### Finding the pressure that gives Mg3ZnO4 (P4/mmm) a chosen volume per atom

At what pressure does the volume per atom of Mg3ZnO4 (P4/mmm) come to 9.38 Å³, within 0.03 Å³? To answer this, we carried out MACE-MPA-0+D3(BJ) calculations with MACE. The setting can take only the values 0, 2.5, 5 and 10 GPa, and no other values were available for the calculations.

At 10 GPa, the first calculation yields 9.00 Å³. At this point the value is too low. It is known that pressure lowers the volume per atom. Following this, we chose 2.5 GPa, which gives 9.37 Å³. This value is close enough to the target of 9.38 Å³, and no further runs are needed.